This search covers 13 crystals that contain silicon. It looks for an effective hole mass of 2.866 mₑ, within 0.100 mₑ. Each run is a PBEsol calculation in SIESTA 5.4.2 for a single candidate. The crystal structures had been relaxed with PBE before these calculations.

Input data: the band gap of each candidate, from earlier calculations.

| candidate | structure | band gap (eV) |
|---|---|---|
| Mg2SiSnAs4 | C2 | 0.823 |
| SiGe3Sn4N8 | P1 | 1.117 |
| Si9Ge | R3m | 0.469 |
| Si3SnO8 | Pmm2 | 2.856 |
| Mg3ZnSi2O8 | R-3m | 3.448 |
| Zr2Pt2SiGe | R3m | 1.250 |
| VCoSi | half-Heusler | 0.555 |
| LuScSi2O7 | C2 | 4.527 |
| Zr2SiSnO8 | I-4m2 | 3.312 |
| SiGeC14 | Imm2 | 1.520 |
| Si3N4 | P6_3/m | 3.961 |
| ZrSi7C8 | P3m1 | 0.757 |
| TiSi2O6 | C222 | 4.084 |

Earlier results for crystals that contain silicon show a trend. Those with a larger band gap mostly have a larger effective hole mass. This guides the choice of candidates. Run 1: Si3N4. Result: 0.977 mₑ. Too low. The next pick is LuScSi2O7, whose band gap is larger, at 4.527 eV. It gives 2.946 mₑ. This crystal is the one sought. The search ends after two runs.